At which biaxial strain in the (100) plane does the minimum direct gap of MgZnH4O4 (P2/m) reach 3.46 eV within 0.01 eV? Determined by calculations with PBE+D3(BJ) in Quantum ESPRESSO. Of all settings, only -2.4, -1.2, 0, +1.2 and +2.4 % can be used for runs.

At 0 % the value is 3.32 eV. Too low, direction unknown from one run. Second run at −2.4 % gives 3.46 eV. The search is complete after two runs, as this result lies within tolerance.